Minimum direct gap as a selection criterion within crystals of three elements

The aim is to find, among 10 crystals of three elements, a crystal whose minimum direct gap is 0.52 eV to within 0.08 eV. The minimum direct gap was computed with PBE in ABINIT 10.8.3, one candidate at a time. The crystal structures used here had been relaxed beforehand with r2SCAN. The mean atomic mass of every candidate is known in advance and is listed below.

```
candidate,mean atomic mass (u)
K4ZnBi2 (C222_1),91
Sc2GaN3 (P-3m1),34
CsSnI3 (cubic perovskite),126
NaCoO2 (R-3m),28
Si2GeO6 (C2/c),25
TaRhO4 (I4_1md),58
CaTiO3 (cubic perovskite),27
MgZn3O4 (R3m),36
NaBiS2 (R-3m),74
B2PN (P-4m2),17
```

In earlier results for crystals of three elements, the mean atomic mass and the minimum direct gap mostly move in opposite directions, so that a higher mean atomic mass goes with a smaller minimum direct gap. We use this to pick candidates. Starting with NaBiS2, we obtain a minimum direct gap of 1.62 eV. This is too high, so the next candidate should have a higher mean atomic mass. We chose CsSnI3, with a mean atomic mass of 126 u, which gives 0.38 eV. Too low a value calls for a lower mean atomic mass. The next candidate is K4ZnBi2, at 91 u, and it gives 0.45 eV. That matches the target of 0.52 eV, so this is the crystal sought, found after three runs.